Finding the strain along [001] under uniaxial stress at which MnFe2Ni6Pd3 (Pm) reaches a target volume per atom

Calculations with MACE-MPA-0 in MACE are used to find the strain along [001] under uniaxial stress at which the volume per atom of MnFe2Ni6Pd3 (Pm) equals 12.642 Å³ to within 0.006 Å³. Within this work, runs are possible at -1.5, -0.75, 0, +0.75 and +1.5 % and at no other settings.

With -1.5 % as the first setting, the result is 12.516 Å³.

It is known that stretching a crystal usually gives it more volume. With the present value too low, the next run therefore uses -0.75 %, which yields 12.545 Å³.

The last two runs, joined by a straight line, place the target at about +1.76 %. At +1.5 %, the nearest setting to that, the result is 12.644 Å³.

Since this result is close enough to the target of 12.642 Å³, the search ends.